Setting the biaxial strain in the (100) plane for a given band gap of Zn3Se2S (Cmc2_1)

For Zn3Se2S (Cmc2_1), the biaxial strain in the (100) plane is to be found at which the band gap comes to 2.197 eV, with a tolerance of 0.006 eV. The runs are done with r2SCAN in VASP. No settings other than -4.5, -3, -1.5 and 0 % are accessible for the runs.

The first run is made at -4.5 %, and 2.326 eV is obtained. Too high a value was returned by the first run, made at an extreme setting. This left settings on a single side, of which -3 % was taken next. It gave 2.300 eV. Since the last step was in the right direction but too small, 0 % is calculated next, yielding 2.199 eV. With this, the target of 2.197 eV is met within the tolerance, and the search is ended.

For reference, all runs are collected below in the order in which they were made.

```
strain (%)	band gap (eV)
-4.5	2.326
-3	2.300
0	2.199
```